### Finding the pressure that gives In3SbP2 (I-4m2) a chosen density

The aim is to find the pressure that brings the density of In3SbP2 (I-4m2) to 5.22 g/cm³, to within 0.02 g/cm³. Calculations use SevenNet-l3i5 in SevenNet 0.13.0. The available settings are 0, 1.5, 3 and 4.5 GPa, and runs are limited to these.

First, at 0 GPa: 4.93 g/cm³. The value so far is too low. Since pressure raises the density, the next run uses 1.5 GPa, which gives 5.08 g/cm³. From a straight line through the two latest results, the target should lie near 2.9 GPa. The closest setting, 3 GPa, gives 5.21 g/cm³. That is close enough to the target of 5.22 g/cm³, and the search stops here.